**Which biaxial strain in the (0001) plane brings the mean nearest-neighbour distance of WSeS (P-3m1) to its target value**

For WSeS (P-3m1) we set out to find the biaxial strain in the (0001) plane at which its mean nearest-neighbour distance reaches 2.470 Å, within 0.002 Å, by calculation with PBE+D3(BJ) in VASP 6.6.1. Only the settings -2.4, -1.2, 0, +1.2 and +2.4 % were available for runs, and no values between them have been computed.

A first run at 0 % yielded 2.452 Å. Since stretching a crystal usually moves its atoms apart, and the value found so far was too low, the search shifted to +1.2 %, where the result was 2.460 Å. Following a straight line through the previous two results, we expected to meet the target at about +2.7 %. The closest available setting, +2.4 %, gave 2.469 Å. That is close enough to the target of 2.470 Å, and no further runs were needed.